At which uniaxial strain along z does the minimum direct gap of AlN (zinc blende) come to 3.86 eV, within 0.02 eV? We settle this by calculations with PBEsol in the unnamed code. Calculations are available only at the following settings: -3, -2, -1.5, -1, -0.5, 0, +1, +1.5 and +2 %.

We begin at -1.5 % and obtain 4.15 eV. The value is above the target, but a single run does not show the direction, so we try 0 % next and obtain 4.06 eV. From a linear estimate based on the last two runs, the target should be reached near +3.33 %. The closest setting we can use is +2 %, and it yields 3.86 eV. This is close enough to 3.86 eV to end the search, which took three runs in total.